Here 12 crystals of space group R-3m that contain ruthenium are checked one at a time for a density of 9.777 g/cm³, to within 0.200 g/cm³, using PBE in the unnamed code.

The mean atomic mass of every candidate is already known and listed below.

```
candidate   mean atomic mass (u)
Li4Co3RuO8                 27.10
Ni3Ru                      69.29
Nb3Ru2N5                   55.09
Co3RuSi8                   41.88
TiNbAl2Ru4                 74.88
Cu5Ru2                     74.27
CoRu                       80.00
Al2RuB6                    24.43
CoNi2RuSi8                 41.84
CoPd2RuSi8                 49.79
Au4Ru                     177.79
RuMoN2                     56.26
```

We can use a trend seen before in crystals of space group R-3m that contain ruthenium: a higher mean atomic mass mostly comes with a higher density. It points to the next candidate. The first candidate is CoRu. Its density comes out at 10.635 g/cm³. Since the result is too high, we turn to Cu5Ru2, which has a lower mean atomic mass (74.27 u). It gives 9.723 g/cm³. That fits the target of 9.777 g/cm³. The crystal is found after two runs.